Target: an electron affinity of 3.091 eV for AlN (wurtzite), within 0.030 eV. Setting: thickness of a film with (11-20) faces. Method: vdW-DF-C09 in SIESTA. Calculations are available only at 4.7, 6.3, 7.8 and 9.4 Å.

The search begins at 4.7 Å, with a result of 3.498 eV.

The search began at an end of the available settings. That result exceeds the target. The next candidate is 7.8 Å, on the only side left. It yields 3.074 eV. The result lies within the tolerance. The search ends after two runs.